The goal is to find the biaxial strain in the (001) plane at which the mean nearest-neighbour distance for Si2Ge3SnN8 (Imm2) comes to 1.907 Å, within 0.001 Å. I ran PBEsol calculations in GPAW 26.7.0 at several settings. Runs are limited to -2, -1, 0, +1 and +2 %, and no other settings are available.

The first run, at +2 %, gives 1.924 Å. As the value is too high and stretching a crystal usually moves its atoms apart, the search shifts to +1 %. That run gave 1.922 Å.

The value moved towards the target without reaching it, so -1 %, further along, is next. It comes out at 1.912 Å. From the last two runs, a linear estimate gives about -2.0 %. The next run is at -2 %, the closest setting available, and it gives 1.907 Å. So the answer is -2 %, where the value comes out at 1.907 Å (1.907 Å wanted), after four runs.

Here are all the runs described above, in the order I ran them:

| strain (%) | mean nearest-neighbour distance (Å) |
|---|---|
| 2 | 1.924 |
| 1 | 1.922 |
| -1 | 1.912 |
| -2 | 1.907 |